Finding the biaxial strain in the (001) plane that gives KMgSb (P4/nmm) the wanted density

I am searching for the biaxial strain in the (001) plane that brings the density of KMgSb (P4/nmm) to 3.36 g/cm³, within 0.01 g/cm³. Each run is a PET-MAD-S 1.6 calculation in UPET. I can only run the calculations at -4.5, -3, -1.5 and 0 %.

Run 1 at 0 %: 3.23 g/cm³. Result is too low. From physics, stretching a crystal usually lowers its density. Next I ran −1.5 %, and it gave 3.30 g/cm³. A straight line through the last two runs reaches the target at about −2.8 %. The nearest setting available is −3 %, which gives 3.36 g/cm³. Good enough: the result is within tolerance, and I made three runs in total.